## A target band gap among crystals that contain silicon

The question here is which of 9 crystals that contain silicon has a band gap of 9.8 eV, within 0.1 eV. The band gap is calculated with GLLB-SC in GPAW, one candidate at a time. The atomic positions and cell shapes were taken from a prior relaxation with PBEsol.

Before the search, we already know the mean atomic mass of each candidate, as listed below.

<table>
<tr><th>candidate</th><th>mean atomic mass (u)</th></tr>
<tr><td>Hf2SiN4 (I-42d)</td><td>63.0</td></tr>
<tr><td>SiSe2 (P6_222)</td><td>62.0</td></tr>
<tr><td>ZnSiAs2 (I-42d)</td><td>60.8</td></tr>
<tr><td>Si3SnC4 (Amm2)</td><td>31.4</td></tr>
<tr><td>ZnSiO3 (C2/m)</td><td>28.3</td></tr>
<tr><td>SiO2 (Fddd)</td><td>20.0</td></tr>
<tr><td>Si5GeC6 (P3m1)</td><td>23.8</td></tr>
<tr><td>TiSi2C3 (Cmc2_1)</td><td>23.3</td></tr>
<tr><td>Si3Ge3Sn2 (Cm)</td><td>67.4</td></tr>
</table>

The choice is guided by what earlier results show for crystals that contain silicon: where the mean atomic mass is higher, the band gap is mostly smaller.

For the first candidate, Si3SnC4, the band gap comes out as 1.8 eV. Since the value falls short of the target, SiO2 was taken next because of its lower mean atomic mass of 20.0 u. The result is 9.8 eV. This is the crystal we were looking for, and the search ends here.